The task is to find, among 12 crystals of space group R-3m, one whose shortest interatomic distance is 2.921 Å, within 0.040 Å. I calculate candidates one by one with PBEsol in the unnamed plane-wave code.

Here is the known mean atomic mass of every candidate.

```
candidate,mean atomic mass (u)
Co7W6,117
NaVSe2,58
Re,186
K2Sn2O3,52
NaYS2,44
B6As,20
P,31
Lu,175
Ga2O3,37
As,75
Sb,122
YZnPO,50
```

The choice follows a trend from earlier results for crystals of space group R-3m: a higher mean atomic mass mostly comes with a larger shortest interatomic distance.

1. For As, the first candidate, the shortest interatomic distance comes out at 2.518 Å.
2. That is too low, so I take a crystal with a higher mean atomic mass next: Sb, whose mean atomic mass is 122 u. It gives 2.911 Å.

This lies within the tolerance, so the search ends with this crystal after two runs.